Calculations with r2SCAN, carried out in VASP, are used to find the biaxial strain in the (001) plane at which HfNbNO3 (P2_1) has a mean nearest-neighbour distance of 1.9960 Å, to within 0.0007 Å. At settings other than -1.5, -1, -0.5 and 0 %, no runs could be done.

At 0 %, the first calculation yields 2.0108 Å. It is known that stretching a crystal usually moves its atoms apart. With the current value too high, the search therefore moves to -1 %, where the result is 2.0014 Å. A straight line through the last two runs reaches the target at about -1.57 %. The nearest available setting is -1.5 %, which gives 1.9964 Å. The value 1.9964 Å, obtained at -1.5 %, meets the target after three runs.